**Setting the lattice parameter c of Na3LiZn2S4 (Imm2) by varying the pressure**

We determine the pressure at which Na3LiZn2S4 (Imm2) has a lattice parameter c of 11.1897 Å. The tolerance is 0.0700 Å. Calculations use PBEsol as implemented in VASP. Calculations are available only at 0, 5, 10 and 20 GPa.

Our first run uses 0 GPa and returns 11.8580 Å.

The result to date is too high. The next step follows from the fact that pressure usually shortens the lattice parameters. Setting 10 GPa gives 10.8528 Å.

A linear estimate from the last two runs points to about 6.6 GPa. We run the closest available setting, 5 GPa. This yields 11.1976 Å.

It matches 11.1897 Å within the tolerance. The search ends after three runs.